At what biaxial strain in the (0001) plane does the electron mean free path at 300 K of Ta2C (CdI2 type) reach 18.33 nm, within 0.20 nm? Calculations with PBEsol in the unnamed plane-wave code answer this. The choice of setting is limited to -3.6, -2.4, -1.2 and 0 %.

The first calculation is done at 0 %. It gives 17.78 nm. The search began at the end of the range. That first value was too low. So the remaining settings all lie on one side. Next comes −2.4 %, which gives 19.00 nm. The next setting comes from a straight line through the last two runs, which gives about −1.1 %. The nearest available choice is −1.2 %. The run there gives 18.68 nm. The search ends without a match. The target of 18.33 nm falls between the results for the neighbouring settings −1.2 % and 0 %. Neither result is within the tolerance. The best is −1.2 %, with 18.68 nm. A straight line between them would reach the target at about −0.7 %.